Selecting a crystal by bulk modulus from crystals of space group P4/mmm

A bulk modulus of 106.8 GPa, within 5.0 GPa, is the target for a search among 11 crystals of space group P4/mmm. The calculations use r2SCAN in GPAW, one candidate after another. Earlier calculations give the volume per atom of each candidate:

```
candidate,volume per atom (Å³)
TiIn,18.85
ZrAl,19.20
Mg4SiGe,21.40
NaSb,25.70
Pt2SeS,17.04
RbTlH2,20.64
Li3TlTe2Se,28.77
MgAl,18.89
TaNbSi2,16.95
LiMg,20.34
NaPb,27.75
```

For crystals of space group P4/mmm, earlier results link a larger volume per atom to a lower bulk modulus in most cases. The choice of the next candidate follows this trend. The first candidate is Li3TlTe2Se, with a bulk modulus of 31.3 GPa. Too low, so the search moves to a smaller volume per atom. The choice is Mg4SiGe, with 21.40 Å³, which gives 58.9 GPa. To raise the result, a crystal with a smaller volume per atom is taken: Pt2SeS (17.04 Å³). Its result is 150.4 GPa. A straight line through the last two results puts the target at a volume per atom of about 19.12 Å³. Of the crystals left, ZrAl comes nearest (19.20 Å³) and gives 109.6 GPa. This crystal meets the target of 106.8 GPa within the tolerance and is the one that was looked for.